## The volume per atom of crystals of three elements and how to select by it

Which of 12 crystals of three elements has a volume per atom of 22.9 Å³, to within 0.6 Å³? We calculate the volume per atom for one candidate at a time, using PBE+D3(BJ) in SIESTA.

The table below gives the mean atomic mass of each candidate, which is known in advance.

| candidate | structure | mean atomic mass (u) |
|---|---|---|
| AgBiO2 | R-3m | 87.2 |
| Mg2SiO4 | spinel | 20.1 |
| Na2CuF4 | P2_1/c | 26.5 |
| CsSb2Se4 | P-1 | 98.9 |
| Ga4As3P | P-43m | 66.8 |
| GaAlAs2 | Cm | 61.6 |
| Si3Ge3N8 | R3 | 29.6 |
| LaLuO3 | P3m1 | 72.4 |
| Ga8SbP7 | Cm | 56.0 |
| Sn3Se5S | R3 | 87.0 |
| Al8SbP7 | Cm | 34.7 |
| Li2SnF6 | P-31m | 27.4 |

The search is guided by a trend seen in earlier results for crystals of three elements. In these, the ones with a higher mean atomic mass mostly have a larger volume per atom as well. The first candidate is Al8SbP7, and its volume per atom comes out as 21.4 Å³. The value lies below the target, so the next candidate should have a higher mean atomic mass. We take Ga8SbP7, with 56.0 u, and obtain 21.5 Å³. This is too low, so we turn to a crystal with a higher mean atomic mass: GaAlAs2, whose mean atomic mass is 61.6 u. It gives 23.3 Å³. The result meets the condition, so this is the crystal sought, found after three runs.